Search over pressure for a target lattice parameter a of Cr2GaCo (Heusler)

The aim was to find the pressure at which the lattice parameter a of Cr2GaCo (Heusler) reached 5.9071 Å, within 0.0040 Å. Each run was an RPBE calculation in VASP 6.6.1. Only 0, 1.5, 3, 4.5 and 6 GPa were available as settings for the runs.

At 0 GPa, the first result was 5.9495 Å.

At this point the result was too high. It is known that pressure usually shortens the lattice parameters, so the search moved to 3 GPa. This gave 5.9089 Å. This met the target within the tolerance. In all, two runs were made.